Among 9 crystals of space group P-43m, one with a band gap of 1.4 eV, within 0.1 eV, was sought by calculating candidates in sequence with the unnamed code and r2SCAN. The candidates and their known mean atomic masses are as follows.

<table>
<tr><th>candidate</th><th>mean atomic mass (u)</th></tr>
<tr><td>In7Au4Sn</td><td>142.5</td></tr>
<tr><td>In4SbAs3</td><td>100.7</td></tr>
<tr><td>Na3CuI4</td><td>80.0</td></tr>
<tr><td>Ge3Sn4C</td><td>88.1</td></tr>
<tr><td>Si3Ge4Sn</td><td>61.7</td></tr>
<tr><td>Zr4PdPt3Ge4</td><td>112.3</td></tr>
<tr><td>ScIn3N4</td><td>55.7</td></tr>
<tr><td>Si3Ge5</td><td>55.9</td></tr>
<tr><td>ZnHg3Te4</td><td>147.2</td></tr>
</table>

For crystals of space group P-43m, earlier results indicate that the band gap is mostly smaller where the mean atomic mass is higher. I chose the candidates accordingly. A first calculation for Zr4PdPt3Ge4 gave 1.1 eV. The value was too low. In4SbAs3 has a lower mean atomic mass (100.7 u) and gave 0.0 eV. In4SbAs3 did not follow the expected trend, and its result lies further from the target. Factors other than the mean atomic mass evidently play a part. With the result too low, a lower mean atomic mass was called for, and ScIn3N4 (55.7 u) came next, giving 1.4 eV. That places the crystal within the tolerance, and the search among the candidates ended there.